The task is to find which of 14 tungsten vacancies has a defect formation energy of 5.317 eV, within 0.200 eV. The defect formation energy is calculated for one candidate at a time with PBE+D3(BJ) in VASP 6.6.1.

Values of outward shift of the neighbours for the candidates, as obtained in earlier calculations, are collected below.

| candidate | crystal structure | defect | mean outward shift of neighbours (Å) |
|---|---|---|---|
| WS2 | P6_3/mmc | W vacancy, +2.4% biaxial strain in the (0001) plane, cell of 23 atoms | 0.030 |
| WTeSe | P-6m2 | W vacancy (next to 6 Te), cell of 23 atoms | −0.119 |
| NbWTe2S2 | P-6m2 | W vacancy, cell of 23 atoms | −0.102 |
| NbWS4 | P-6m2 | W vacancy, cell of 23 atoms | 0.038 |
| W4Se3S5 | Cm | W vacancy (site 1 of 4), cell of 23 atoms | −0.011 |
| NbW2MoS8 | P3m1 | W vacancy (site 1 of 2), cell of 35 atoms | 0.001 |
| WMoSeS3 | P3m1 | W vacancy, cell of 23 atoms | 0.011 |
| W2TeS3 | Imm2 | W vacancy (site 3 of 3), cell of 23 atoms | 0.021 |
| W3MoS8 | Pmm2 | W vacancy (site 2 of 3), cell of 23 atoms | 0.000 |
| W3MoSeS7 | P3m1 | W vacancy (site 3 of 3), cell of 47 atoms | 0.002 |
| TaW2MoSe8 | Pmm2 | W vacancy (site 2 of 2), cell of 23 atoms | −0.039 |
| WMoTeS3 | P3m1 | W vacancy (next to 6 S), cell of 35 atoms | 0.026 |
| TaWSe4 | P-6m2 | W vacancy, cell of 23 atoms | −0.013 |
| TaWS4 | P-3m1 | W vacancy, cell of 35 atoms | 0.024 |

The selection relies on a trend seen in earlier results for tungsten vacancies: a larger outward shift of the neighbours mostly accompanies a higher defect formation energy.

The first candidate is the W vacancy in WMoSeS3, with a calculated defect formation energy of 6.374 eV. This is above the target, so a crystal with a smaller outward shift of the neighbours is taken next: the W vacancy in TaWSe4, with an outward shift of the neighbours of −0.013 Å. It gives 4.516 eV. Joining the two latest results by a straight line gives an outward shift of the neighbours of roughly −0.003 Å for the target. Among those left, the W vacancy in W3MoS8, with 0.000 Å, lies nearest. Its result is 6.436 eV. A linear estimate from the last two results puts the target near an outward shift of the neighbours of −0.008 Å. The nearest remaining candidate is the W vacancy in W4Se3S5 (−0.011 Å), which yields 5.221 eV. This lies within the tolerance, which identifies this crystal as the one sought.